### Target density for AlB5N6 (P3m1): a search over biaxial strain in the (10-10) plane

At which biaxial strain in the (10-10) plane does the density of AlB5N6 (P3m1) come to 3.51 g/cm³, within 0.01 g/cm³? Calculations with GFN1-xTB, run in tblite 0.8.0, are used to settle this. No runs can be made between the listed settings, which are -3.6, -2.4, -1.2 and 0 %.

The search begins at 0 %, where the calculation gives 3.38 g/cm³. The latest result is too low. The next setting is taken from the side indicated by the fact that stretching a crystal usually lowers its density, so the search proceeds to -1.2 %, where the value is 3.44 g/cm³. From the last two points, a linear estimate places the target at roughly -2.6 %. The run at -2.4 %, the closest setting on offer, returns 3.51 g/cm³. Since the result falls inside the tolerance, the search is complete after three runs.